Using pressure to steer SiPb4C3 (P3m1) toward a chosen lattice parameter c

At which pressure does the lattice parameter c of SiPb4C3 (P3m1) reach 13.8356 Å, within 0.0200 Å? We answer this with rev-vdW-DF2 calculations in Quantum ESPRESSO 7.5. Only the settings 0, 2, 4 and 6 GPa are available, so the search is limited to these values.

The search opens with a run at 0 GPa, which gives 14.0741 Å.

So far the result is too high. We know that pressure usually shortens the lattice parameters, so the next run uses 2 GPa. It gives 13.8444 Å. The value lies within the tolerance of the target, so no further runs are needed.